## Finding a crystal with a set change in volume per atom among cadmium-doped crystals

The task was to find, among 14 cadmium-doped crystals, one whose change in volume per atom was 1.73 % within 0.10 %. Candidates were calculated one at a time with HSE06 in the unnamed code.

The table below lists the distance to the site's neighbours of each candidate from earlier calculations.

| candidate | crystal structure | defect | mean distance to neighbours (Å) |
|---|---|---|---|
| In2SnBi2 | C2/m | Cd-doped, cell of 30 atoms | 3.023 |
| Ca3InO | Pm-3m | Cd-doped, cell of 35 atoms | 2.911 |
| InNi | CsCl type | Cd-doped, cell of 32 atoms | 2.739 |
| BaIn9Ir2 | P6/mmm | Cd-doped, cell of 24 atoms | 3.151 |
| SrPdAs | P6_3/mmc | Cd-doped, cell of 24 atoms | 2.569 |
| InPd3 | I4/mmm | Cd-doped, cell of 32 atoms | 2.843 |
| MgAl2O4 | Cmcm | Cd-doped, cell of 70 atoms | 2.143 |
| Ti2In5 | P4/mbm | Cd-doped, cell of 28 atoms | 3.054 |
| ZnGa2S4 | P-42m | Cd-doped, cell of 28 atoms | 2.510 |
| Cu2GeS3 | Imm2 | Cd-doped, cell of 30 atoms | 2.520 |
| AlPd | P2_13 | Cd-doped, cell of 32 atoms | 2.723 |
| NbN | WC type | Cd-doped, cell of 36 atoms | 2.365 |
| ZnAg2SiS4 | Pc | Cd-doped, cell of 32 atoms | 2.523 |
| SnO2 | Pbcn | Cd-doped, cell of 24 atoms | 2.155 |

Among cadmium-doped crystals, earlier results had shown that the change in volume per atom was mostly smaller where the distance to the site's neighbours was larger. We used this to pick candidates. The change in volume per atom of Cd-doped ZnGa2S4, the first candidate, was 2.16 %. The value exceeded the target, so we moved to a larger distance to the site's neighbours and took Cd-doped AlPd (2.723 Å), which gave 1.53 %. The value fell short of the target, so we moved to a smaller distance to the site's neighbours and took Cd-doped SrPdAs (2.569 Å), which gave 1.37 %. Cd-doped SrPdAs did not follow the rule of thumb, and its result moved away from the target. The distance to the site's neighbours was clearly not all that mattered, and we kept going. Since the result was too low, we chose Cd-doped Cu2GeS3, with a smaller distance to the site's neighbours of 2.520 Å. It gave 3.21 %. To bring the value down, we picked Cd-doped ZnAg2SiS4, with a larger distance to the site's neighbours of 2.523 Å, and obtained 1.66 %. That matched the target of 1.73 %, so the search stopped after five runs.